The aim is to find the strain along [010] under uniaxial stress that gives NaSbO3 (Cmcm) a band gap of 1.97 eV, within 0.01 eV. This is worked out with a series of calculations using LAK in VASP. The atomic positions and cell shapes come from an earlier relaxation with r2SCAN. Results can be obtained for -2, -1, 0, +1 and +2 % and nothing in between.

We start at 0 % and get 1.90 eV. Since the result falls short and one run says nothing about the direction, we try +1 %, which gives 1.84 eV. A linear estimate from the last two runs points to about -1.2 %. The nearest setting we can use is -1 %, and it gives 1.97 eV. This is close enough to the target of 1.97 eV, and the search stops.